# A search for a given formation energy among crystals of space group I-42m

We search 14 crystals of space group I-42m for a formation energy of −0.6073 eV/atom, within 0.1000 eV/atom, using PBEsol calculations in Quantum ESPRESSO 7.5, one candidate after another. Known in advance is the mean atomic mass of each candidate, as listed here:

\begin{tabular}{lr}
\hline
candidate & mean atomic mass (u) \\
\hline
Au2HgSiTe4 & 141.6 \\
Au3AsS4 & 99.3 \\
SrCdPb2S6 & 80.7 \\
Ag2HgSiTe4 & 119.4 \\
Zr3GeO8 & 39.5 \\
TaSbO4F2 & 50.6 \\
Li2CdGeTe4 & 88.7 \\
CdCu2GeTe4 & 102.8 \\
ScZr2CuO6 & 38.7 \\
SrCaPb2Se6 & 101.6 \\
Cu2HgSiTe4 & 108.3 \\
Al2GaPN4 & 26.3 \\
RbScRu2O6 & 42.9 \\
CaCu2SnSe4 & 75.2 \\
\hline
\end{tabular}

In earlier results for crystals of space group I-42m, crystals with a higher mean atomic mass mostly show a higher formation energy. That is the rule used here to select candidates. Starting with ScZr2CuO6, the result is −2.7043 eV/atom. The result is too low, so the search moves to a higher mean atomic mass. For CdCu2GeTe4, with 102.8 u, the value is −0.1123 eV/atom. Drawing a straight line through the last two results gives a mean atomic mass of about 90.6 u. The closest remaining candidate is Li2CdGeTe4, at 88.7 u, which gives −0.4465 eV/atom. A straight line through the last two results puts the target at a mean atomic mass of about 81.9 u. Among the candidates left, SrCdPb2S6 comes nearest (80.7 u), and it gives −0.4365 eV/atom. For SrCdPb2S6, the value moved the wrong way. The mean atomic mass alone does not decide the outcome, so we keep going. Since the result is too high, we pick a crystal with a lower mean atomic mass, namely CaCu2SnSe4 (75.2 u), and get −0.6062 eV/atom. Since the result lies within the tolerance, the search is over and this crystal is the one sought.